# Setting biaxial strain in the (0001) plane for a target minimum direct gap in SnSeS (P3m1)

Which biaxial strain in the (0001) plane gives SnSeS (P3m1) a minimum direct gap of 1.53 eV? The tolerance is 0.02 eV. Runs with G0W0@PBE in VASP 6.6.1 settle this. These calculations start from structures relaxed with PBE+D3(BJ). Each run must use one of the settings -1, -0.5, 0, +0.5 and +1 %.

The first run, at −0.5 %, gives 1.96 eV. The target is lower. With one run only, the way to go is unclear. The next run is at 0 %. It gives 1.82 eV. Drawing a straight line through the last two results gives about +1.04 %. The closest setting available is +1 %. It yields 1.52 eV. This lies within the tolerance, and the search ends.